**Tuning the shortest interatomic distance of Na2Te (antifluorite) by isotropic strain**

At which isotropic strain does Na2Te (antifluorite) reach a shortest interatomic distance of 3.155 Å, within 0.006 Å? We answer this with PBEsol calculations in the unnamed plane-wave code. Only the settings -3, -2.5, -1.5, -1, -0.5, 0, +0.5, +1, +1.5, +2 and +3 % are available for runs.

Starting at -3 %, the calculation yields 3.044 Å. So far the result is too low. Given that stretching the lattice lengthens the bonds, -0.5 % is the natural next step, and it gives 3.122 Å. Next, a linear estimate: about +0.56 %. The nearest available setting is +0.5 %, and it gives 3.153 Å. That is close enough to the target of 3.155 Å, and the search stops here.

For reference, all runs appear in the following table in order of execution.

| strain (%) | shortest distance (Å) |
|---|---|
| -3 | 3.044 |
| -0.5 | 3.122 |
| 0.5 | 3.153 |